Which of the crystals of three elements has the wanted band gap

Among 13 crystals of three elements, we look for a band gap of 1.320 eV, within 0.100 eV. Calculations with HSE06@PBE in GPAW test the candidates one after another. Before these calculations, the crystal structures had been relaxed with another method, r2SCAN.

Each candidate comes with a known mean atomic mass:

```
candidate	structure	mean atomic mass (u)
AlGa2N3	I-4m2	34.7
Mg2NCl	R-3m	24.5
Al5InP6	C222	36.3
GaAl3N4	Pm	25.8
LuGaO3	P6_3/mmc	58.5
ZnIn2Te4	I-42m	115.1
Rb3BrO	Pm-3m	70.5
CdSnP2	I-42d	73.3
Ga4As3F3	Cm	56.1
Cd5HgTe6	Cm	127.4
Mg4Se3S5	P1	41.2
NbAlO4	Cmmm	30.6
ZnWO4	P2/c	52.2
```

For crystals of three elements, earlier results help. When the mean atomic mass is higher, the band gap is mostly smaller. The choice follows this trend. Candidate one is LuGaO3. Its calculated band gap is 4.279 eV. Above target, so the search turns to a higher mean atomic mass. Cd5HgTe6 has 127.4 u and gives 1.079 eV. A straight line through the last two results puts the target at a mean atomic mass of about 122.2 u. Of those left, ZnIn2Te4 comes nearest, at 115.1 u. It gives 1.300 eV. Close enough. This is the crystal with a result near 1.320 eV, and no more candidates are needed.